# Adjusting biaxial strain in the (100) plane to reach a chosen mean nearest-neighbour distance in Sr2ZrNbO6 (I4/m)

This search looks for the biaxial strain in the (100) plane at which Sr2ZrNbO6 (I4/m) reaches a mean nearest-neighbour distance of 2.166 Å, within 0.002 Å. I ran the calculations with PBE in Quantum ESPRESSO 7.5. My runs are restricted to a fixed set of settings, namely -2.4, -1.2, 0, +1.2 and +2.4 %.

I started at +2.4 % and obtained 2.183 Å.

So far the result is too high. It is known that stretching a crystal usually moves its atoms apart. On that basis I continued with +1.2 %, which gave 2.175 Å.

From a straight line through the last two runs I expected the target near -0.1 %. The run at 0 %, the nearest setting, gave 2.167 Å.

The result lies within the tolerance of the target, so no further runs are needed.